To identify which of 10 crystals of space group P3m1 that contain selenium has a transverse speed of sound of 1.864 km/s within 0.030 km/s, we calculate the candidates one at a time with PET-OMat-S in UPET. For each candidate, the mean nearest-neighbour distance is known from earlier calculations and appears in the table below.

| candidate | mean nearest-neighbour distance (Å) |
|---|---|
| ZnCd5Se3S3 | 2.56 |
| Zn4TeSe2S | 2.47 |
| Cd4TeSe2S | 2.67 |
| Hg3TeSe2 | 2.74 |
| Zn5HgTe4Se2 | 2.60 |
| Mg4TeSeS2 | 2.53 |
| Sn2PbTe2Se | 3.09 |
| Cd4Hg2Se5S | 2.66 |
| MgZnSe2 | 2.51 |
| Mg4Hg2SeS5 | 2.51 |

Earlier results for crystals of space group P3m1 that contain selenium show that those with a larger mean nearest-neighbour distance mostly have a lower transverse speed of sound, and this trend guides the choice among the candidates.

1. The first candidate, Sn2PbTe2Se, gives 1.426 km/s.
2. Being below the target, this points to a crystal with a smaller mean nearest-neighbour distance, and Hg3TeSe2, at 2.74 Å, yields 1.347 km/s.
3. Here Hg3TeSe2 breaks the expected trend, ending further from the target, and mean nearest-neighbour distance therefore cannot decide alone. The search continues. Being below the target, this points to a crystal with a smaller mean nearest-neighbour distance, and Zn4TeSe2S, at 2.47 Å, yields 2.262 km/s.
4. The straight line through the last two results meets the target at a mean nearest-neighbour distance of about 2.59 Å, so Zn5HgTe4Se2, with 2.60 Å, comes next. It gives 1.866 km/s.

This crystal is the one sought, and the search ends.